## Determination of the biaxial strain in its plane that yields a prescribed maximum zone-centre phonon frequency without LO shift in CaPb3I8 (single layer)

The biaxial strain in its plane at which the maximum zone-centre phonon frequency without LO shift of CaPb3I8 (single layer) reaches 167 cm⁻¹, within 1 cm⁻¹, is sought here by calculations with PET-MAD-S 1.6 in UPET. The settings considered here are restricted to 0, +0.75, +1.5 and +3 %.

At 0 %, a value of 173 cm⁻¹ is obtained.

The first calculation used the setting at one end of the range and gave a value above the target. The search was accordingly restricted to the remaining side, where +1.5 % yielded 167 cm⁻¹.

With 167 cm⁻¹ at +1.5 %, the target is met within the tolerance.